## Share of Cd replaced by Mg needed for a target mean nearest-neighbour distance in Cd3Se2S (Cmc2_1)

The share of Cd replaced by Mg giving Cd3Se2S (Cmc2_1) a mean nearest-neighbour distance of 2.6170 Å (within 0.0050 Å) is sought. Each run uses MACE-MPA-0 in MACE. Runs are available only at 0, 33.3, 66.7, 83.3 and 100 %.

First run at 66.7 % gives 2.5320 Å.

To see which way to go from a value that is too low, run at 100 %. It gives 2.5178 Å.

Wrong direction. Next at 33.3 %, on the other side: 2.5506 Å.

The last step helped but did not reach the target, so 0 % is next. It gives 2.6191 Å.

That meets the tolerance. No further runs needed.